# Minimum direct gap of Mg2SiSnN4 (C2) as a function of pressure

Calculations with LDA in SIESTA 5.4.2 were run to find the pressure that brings the minimum direct gap of Mg2SiSnN4 (C2) to 2.60 eV, within 0.03 eV. Structural relaxation preceded the calculations and was done with r2SCAN. Only the following settings are available for the runs: 0, 4, 8, 12 and 16 GPa.

At 0 GPa, the first run gives 2.46 eV.
A value that is too low, from a first run at an extreme setting, leaves settings on one side only. Next in line was 8 GPa, which gave 2.73 eV.
Drawing a straight line through the last two results puts the target near 4.1 GPa, so the next run is at 4 GPa. It gives 2.60 eV.
That is close enough to 2.60 eV, so the search stops after three runs.